Searching over the pressure for a wanted density of Co7SiGe (P3m1)

This search concerns Co7SiGe (P3m1). We want its density to come to 8.77 g/cm³, within 0.02 g/cm³, by choosing the pressure. Each setting is calculated with PET-OMat-S in UPET 0.3.1. Only a fixed set of settings is available. These are 0, 3, 6 and 9 GPa.

At 0 GPa, the first run gives 8.51 g/cm³.

Our value is too low. It is known that pressure raises the density. This points to 3 GPa as the next setting. With 3 GPa, the value is 8.64 g/cm³.

A linear estimate from the last two runs points to about 6.0 GPa. We take the nearest setting, 6 GPa. The result is 8.77 g/cm³.

The target of 8.77 g/cm³ is met at 6 GPa, with 8.77 g/cm³. In total we made three runs.

Every run from this section appears in the following table. The rows follow the order of the runs.

| pressure (GPa) | density (g/cm³) |
|---|---|
| 0 | 8.51 |
| 3 | 8.64 |
| 6 | 8.77 |